Which of the scandium-doped crystals that contain magnesium has the wanted change in volume per atom?

Which of 8 scandium-doped crystals that contain magnesium has a change in volume per atom of -1.634 %, within 0.100 %? I calculate the change in volume per atom with PBEsol in VASP, one candidate at a time. Earlier calculations give the distance to the site's neighbours of each candidate, listed in the table below.

```
candidate,crystal structure,defect,mean distance to neighbours (Å)
MgO2,R-3m,"Sc-doped, cell of 24 atoms",2.104
Mg2OsH6,Fm-3m,"Sc-doped, cell of 72 atoms",2.298
Y2Mg,R32,"Sc-doped, cell of 24 atoms",3.371
MgZn2,P6_3/mmc,"Sc-doped, cell of 36 atoms",3.021
MgTiB2O6,R-3,"Sc-doped, cell of 40 atoms",2.091
CaMg2,P6_3/mmc,"Sc-doped, cell of 36 atoms",3.573
CaMgF4,P4/mmm,"Sc-doped, cell of 24 atoms",2.219
MgZrGaRu,F-43m,"Sc-doped, cell of 32 atoms",2.783
```

I choose the next candidate using a trend from earlier results: in scandium-doped crystals that contain magnesium, a larger distance to the site's neighbours mostly comes with a smaller change in volume per atom.

1. I start with Sc-doped MgZrGaRu, whose change in volume per atom comes out as -0.154 %.
2. To bring the value down, I go to a crystal with a larger distance to the site's neighbours: Sc-doped Y2Mg (3.371 Å). It gives -1.167 %.
3. Since the value is too high, I choose a crystal with a larger distance to the site's neighbours, namely Sc-doped CaMg2 at 3.573 Å. Its result is -1.610 %.

With this crystal I have found the one with -1.634 %, after three runs in all.